We look for a crystal with an effective hole mass of 2.2 mₑ, give or take 0.2 mₑ, among 14 crystals of three elements. The effective hole mass is computed for one candidate after another, with optB88-vdW in VASP 6.6.1. The crystal structures used here had been relaxed beforehand with r2SCAN. For each candidate, the minimum direct gap from earlier calculations is as follows.

\begin{tabular}{lrr}
\hline
candidate & structure & minimum direct gap (eV) \\
\hline
Y2AlN3 & Immm & 1.25 \\
AlIn3N4 & Pm & 0.41 \\
Sc2AlN3 & Immm & 1.64 \\
AlPO4 & I-4 & 5.73 \\
LiH2N & I-4 & 3.61 \\
TiSiC2 & P6\_3mc & 1.09 \\
Al2PN & Cm & 0.80 \\
Al3Sb2As & I-4m2 & 0.96 \\
Al7GaP8 & Pm & 1.91 \\
Ga2InP3 & P3m1 & 0.84 \\
GeSnC2 & Cm & 1.88 \\
HfTi3O8 & Cmmm & 2.04 \\
CuRhO2 & R-3m & 1.09 \\
TiSiO4 & C2 & 3.65 \\
\hline
\end{tabular}

For crystals of three elements, earlier calculations suggest that the minimum direct gap and the effective hole mass tend to rise together: a larger minimum direct gap mostly means a larger effective hole mass. That guides which candidate to try.

Our first calculation is for Al7GaP8 and gives 0.4 mₑ. Below the target. TiSiO4 has a larger minimum direct gap, 3.65 eV, and gives 2.2 mₑ. That matches the target of 2.2 mₑ, and the search ends after two runs.